Which of 17 sulfur-doped crystals has a change in volume per atom of 1.91 %, within 0.20 %? The change in volume per atom is calculated with r2SCAN in the unnamed plane-wave code, one candidate at a time.

The distance to the site's neighbours of each candidate, taken from earlier calculations, is listed below.

```
candidate	crystal structure	defect	mean distance to neighbours (Å)
Ba3SrTa2O9	P6_3/m	S-doped, cell of 30 atoms	2.6678
Ba2MgP2	Ibam	S-doped, cell of 30 atoms	2.6191
TiO2	P4_2/mnm	S-doped, cell of 24 atoms	2.3128
Sr2Ti2Sb2OF2	I4/mmm	S-doped, cell of 36 atoms	2.6420
GeSe2	I-42d	S-doped, cell of 48 atoms	2.2444
TaNbN2	P-6m2	S-doped, cell of 48 atoms	2.3488
Ta2F	Fmmm	S-doped, cell of 36 atoms	2.2815
Re2C	P6_3/mmc	S-doped, cell of 24 atoms	2.2635
ZrTi3O8	C222	S-doped, cell of 36 atoms	2.3796
CdAs2	I4_122	S-doped, cell of 24 atoms	2.5981
Ni3O8	R-3	S-doped, cell of 33 atoms	1.5924
Mg2BiAsO6	Cmcm	S-doped, cell of 40 atoms	2.4828
Ti5Se4	I4/m	S-doped, cell of 27 atoms	2.5104
Ni2SiO4	spinel	S-doped, cell of 28 atoms	2.0841
TaWMoP3	P3m1	S-doped, cell of 24 atoms	2.4971
GeSb2Te4	R3m	S-doped, cell of 28 atoms	2.6832
HfTi7N4	Amm2	S-doped, cell of 24 atoms	2.2740
```

The selection was guided by earlier results for sulfur-doped crystals, according to which those with a larger distance to the site's neighbours mostly have a smaller change in volume per atom. For S-doped Sr2Ti2Sb2OF2, taken first, the change in volume per atom is found to be -1.64 %. The value falls short of the target. A smaller distance to the site's neighbours is chosen, that of S-doped Re2C (2.2635 Å), giving 2.74 %. The target corresponds, by a straight line through the two latest results, to a distance to the site's neighbours of about 2.3352 Å. S-doped TaNbN2 is closest at 2.3488 Å. It gives 2.05 %. This crystal is the one sought, and the search ends here.